The lattice parameter b of Ti3VO8 (Cm) should come to 3.830 Å, within 0.010 Å. Runs with r2SCAN in VASP search for the share of Ti replaced by Hf that gives it. Calculations can be done at 0, 33.3, 66.7 and 100 % and at no other settings.

At 66.7 %, the first run gives 3.857 Å. The result is too high. To find the direction, a second run is made at 33.3 %, which gives 3.801 Å. Between the neighbouring settings 33.3 % and 66.7 % the result crosses the target 3.830 Å, yet both miss the tolerance. 66.7 % is the closest, at 3.857 Å, and a straight line between the two results meets the target at roughly 51 %.